**Worked solution: matching the density of MnFePt6 (P4/mmm) by choice of strain along [110] under uniaxial stress**

I want the strain along [110] under uniaxial stress at which MnFePt6 (P4/mmm) has a density of 18.42 g/cm³, to within 0.01 g/cm³. To find it, I run PBEsol calculations in VASP 6.6.1. The settings available to me are 0, +0.5, +1 and +1.5 %, and nothing in between.

A first run at +0.5 % yields 18.39 g/cm³.

The result is too low. I know that stretching a crystal usually lowers its density, so the next setting is 0 %. It gives 18.42 g/cm³. The result lies within the tolerance, and I end the search.